### Locating the share of In replaced by Al that yields the required lattice parameter c in In2CuAuTe4 (I-4)

The lattice parameter c of In2CuAuTe4 (I-4) is calculated at several values of share of In replaced by Al with PBEsol in VASP 6.6.1, until it reaches 6.24 Å to within 0.01 Å. The settings open to calculation are limited to 0, 25, 50, 75 and 100 %.

The initial calculation, at 100 %, returns 6.10 Å. With the first result too low at an end of the range, only one side of the settings was left to try. Setting 75 % came next and yielded 6.14 Å. The last step went the right way but not far enough, so the next run is at 25 %. It gives 6.23 Å. The result is within the tolerance, and no further runs are needed.